The effective electron mass of GeS2 (Ibam) depends on the biaxial strain in the (001) plane. The setting at which it reaches 0.577 mₑ, within 0.005 mₑ, is located here by calculations with rVV10 in the unnamed plane-wave code. Calculations can be performed only at the following settings: -2.4, -1.2, 0, +1.2 and +2.4 %.

Starting at 0 %, one obtains 0.588 mₑ. The result lies above the target. To establish which way to move, a second run is made at +2.4 %, yielding 0.644 mₑ.

As the previous change moved the result away from the target, the search turns to the other side, to -2.4 %. The value there is 0.540 mₑ. A linear estimate from the last two results places the target near -0.7 %. The run is therefore made at -1.2 %, the closest setting available, and yields 0.562 mₑ. The target of 0.577 mₑ lies between the results for the neighbouring settings -1.2 % and 0 %, but neither result is within the tolerance. The closer of the two is 0 %, with 0.588 mₑ. A straight line between the two results reaches the target at about -0.5 %.